**Tuning the volume per atom of GaAlAs2 (C222) through the biaxial strain in the (010) plane**

The aim of this part of the work was to locate the biaxial strain in the (010) plane for which the volume per atom of GaAlAs2 (C222) equals 24.004 Å³ within a tolerance of 0.060 Å³. The calculations were carried out with PBE in VASP 6.6.1. Since runs are possible only at -1.5, 0, +1.5 and +3 %, the answer is restricted to these values.

Starting at 0 %, we obtain 23.651 Å³. It is known that stretching a crystal usually gives it more volume. As the current result was too low, this pointed to +1.5 % as the next setting, and the run there gave 24.037 Å³. This is close enough to the target of 24.004 Å³ to fall within the tolerance, which ended the search.